We ask which of 9 crystals that contain chlorine has an effective hole mass of 0.75 mₑ, within 0.04 mₑ. We compute the effective hole mass for one candidate at a time with WC in FLEUR MaX-R8.1. Before computing these properties, we relaxed each structure with PBE. For each candidate, the minimum direct gap is known from previous calculations. These values are shown below.

| candidate | structure | minimum direct gap (eV) |
|---|---|---|
| Cs2AgAsCl6 | Fm-3m | 2.245 |
| Na2HCl | P4/mbm | 3.243 |
| Tl5ICl4 | P4/mmm | 2.369 |
| Tl3Br2Cl | P-6m2 | 2.013 |
| In2BrCl | P4/mmm | 1.022 |
| K2NaCl3 | I4/mmm | 4.817 |
| Li2HCl | P4/mbm | 2.911 |
| PbClF | P4/nmm | 3.317 |
| Pb2SbCl | P3m1 | 0.711 |

Earlier results for crystals that contain chlorine show that a larger minimum direct gap mostly goes with a larger effective hole mass. This trend guides the choice of candidates. Our first candidate, Tl3Br2Cl, yields 0.42 mₑ. The result undershoots. A larger minimum direct gap should help, so we take Li2HCl (2.911 eV). It returns 0.71 mₑ. The target is met by Li2HCl, with 0.71 mₑ. The search used two runs in total.